8 crystals that contain aluminium are candidates. Target mean nearest-neighbour distance: 2.55 Å, within 0.02 Å. Each is calculated in turn with MACE-MPA-0 in MACE 0.3.16. Mean atomic mass, already known, for each candidate:

| candidate | structure | mean atomic mass (u) |
|---|---|---|
| LuScAlGaO6 | Cm | 41 |
| ScAlBi2O6 | R-3 | 59 |
| AlInO3 | R-3c | 38 |
| AlGa2SbAs2 | Imm2 | 73 |
| Al3Cu4 | I4/mmm | 48 |
| Al3In2As4N | Cm | 62 |
| ScAl3C3 | P6_3/mmc | 23 |
| Al2NiAgRu | I4mm | 64 |

Among crystals that contain aluminium, a higher mean atomic mass has mostly gone with a larger mean nearest-neighbour distance in earlier results. The choice follows this. Run 1 is ScAl3C3, with mean nearest-neighbour distance at 2.07 Å. The result is too low, so Al3Cu4 follows, its mean atomic mass higher at 48 u. Result 2.55 Å. This crystal meets the target of 2.55 Å within tolerance. Search ends.